A search of crystals that contain niobium for a given density of states near the Fermi level

We look for a density of states near the Fermi level of 0.75 states/eV per atom, within 0.02 states/eV per atom, among 11 crystals that contain niobium. Each candidate gets its own PBE calculation in Quantum ESPRESSO. For guidance, here is the known mean atomic mass of each candidate:

\begin{tabular}{lrr}
\hline
candidate & structure & mean atomic mass (u) \\
\hline
NbCo2Ir & P4/mmm & 100.75 \\
Na2NbAgO4 & P-6m2 & 38.84 \\
Ta2NbRu3 & P4/mmm & 126.34 \\
TiNbSi2 & Pmmm & 49.24 \\
NbWSiC & R3m & 79.21 \\
HfTi2NbN4 & Pmm2 & 52.89 \\
Nb3Rh & Pm-3n & 95.41 \\
TaNbCN & P4/mmm & 74.97 \\
NbRuN2 & P3m1 & 55.50 \\
Ta2NbV2C5 & Cm & 61.67 \\
Hf2NbN2 & R3m & 95.58 \\
\hline
\end{tabular}

The choice is guided by earlier results. For crystals that contain niobium, a higher mean atomic mass mostly means a higher density of states near the Fermi level. First comes TiNbSi2. The calculated density of states near the Fermi level is 0.60 states/eV per atom. Since the result is too low, the next choice is Ta2NbV2C5, with a higher mean atomic mass of 61.67 u. The calculation gives 0.37 states/eV per atom. With Ta2NbV2C5, the value went the wrong way. The mean atomic mass alone does not decide the outcome. We go on. Since the result is too low, the next choice is NbCo2Ir, with a higher mean atomic mass of 100.75 u. The calculation gives 0.81 states/eV per atom. By a linear estimate, the target corresponds to a mean atomic mass of about 95.42 u. Among those left, Nb3Rh (95.41 u) is closest. The calculation gives 0.76 states/eV per atom. This is within the tolerance. The search is complete.